We want to know the biaxial strain in its plane at which WTeSe (single layer) has a mean nearest-neighbour distance of 2.620 Å, to within 0.002 Å. The runs below were done with Stillinger-Weber in LAMMPS 22 Jul 2025. Keep in mind that runs exist for 0, +0.8, +1.6 and +2.4 % only.

A first calculation at 0 % yields 2.596 Å.

We know that stretching a crystal usually moves its atoms apart. With the value too low, the next run uses +1.6 % and gives 2.620 Å. That is close enough to the target of 2.620 Å, and the search ends after two runs.